Using HISS in the unnamed plane-wave code, we determined the biaxial strain in the (001) plane required for the maximum zone-centre phonon frequency without LO shift of AlCu2BS4 (I-4) to equal 662.9 cm⁻¹ within 0.6 cm⁻¹. Runs are available at -0.8, 0, +0.8 and +1.6 % and at no other settings.

The first calculation, at +1.6 %, gave 658.7 cm⁻¹. The result at the limiting setting was too low, which left a single direction open for the search. The value obtained with 0 % was 664.9 cm⁻¹. From a linear estimate through the last two runs, the target should be reached at roughly +0.52 %. At +0.8 %, the closest accessible setting, the value was 661.7 cm⁻¹. Although the target of 662.9 cm⁻¹ is bracketed by the results for 0 % and +0.8 %, two neighbouring settings, neither lies within the tolerance, so the search stops without a match. The closest result is 661.7 cm⁻¹, obtained with +0.8 %. Interpolating linearly, the target would be reached at roughly +0.50 %.